Looking for the pressure that gives CdPbTe2 (P3m1) the wanted band gap

Task: tune the pressure until CdPbTe2 (P3m1) has a band gap of 0.90 eV, within 0.01 eV. All runs are HSE06 in VASP. Structures come from an earlier relaxation with LDA. The available settings are limited to 0, 0.5, 1, 1.5 and 2 GPa, and the answer must be sought among these.

Run 1 at 0 GPa gives 1.01 eV. Since the first run already used an extreme setting and its value was too high, the search can only move one way. 0.5 GPa is next and gives 0.95 eV.

A straight line through the last two runs hits the target at about 0.92 GPa. The nearest available setting is 1 GPa, which gives 0.90 eV. This falls within the tolerance of the target, and the search ends after three runs.